We are looking for a crystal among 15 crystals of space group R3m with an elastic constant C13 of 93.72 GPa, give or take 5.00 GPa. Each candidate is calculated in turn with SevenNet-0 in SevenNet 0.13.0.

The table below lists the volume per atom for each candidate, as found in earlier calculations.

```
candidate,volume per atom (Å³)
AlGa4SbAs4,24.830
MgMnS2,22.573
TiMoGe,17.976
AlInSbN,22.040
BaHfO2F2,14.857
NaFe4BiO8,12.483
KVS2,20.840
Si5Ge2Pb,23.584
ZnCd4Te4Se,33.697
Hf2TiN2,13.265
Co3NiCu,11.112
Si3C,14.475
Ga2Cd3O6,13.831
Ga2In5As6P,27.440
HfTiC,15.210
```

For crystals of space group R3m, earlier results suggest that the volume per atom and the elastic constant C13 tend to move in opposite directions: a larger volume per atom mostly means a lower elastic constant C13. That guides which candidate to try.

We start with Hf2TiN2, which gives 113.19 GPa.

That is too high, so we pick a crystal with a larger volume per atom next: HfTiC, whose volume per atom is 15.210 Å³. It gives 78.77 GPa.

A linear estimate based on the last two results lands at a volume per atom of about 14.365 Å³. The nearest remaining candidate, Si3C (14.475 Å³), gives 84.95 GPa.

To bring the value up, we choose a crystal with a smaller volume per atom, namely Ga2Cd3O6 (13.831 Å³). The result is 96.24 GPa.

So this crystal matches within the tolerance, and the search stops here.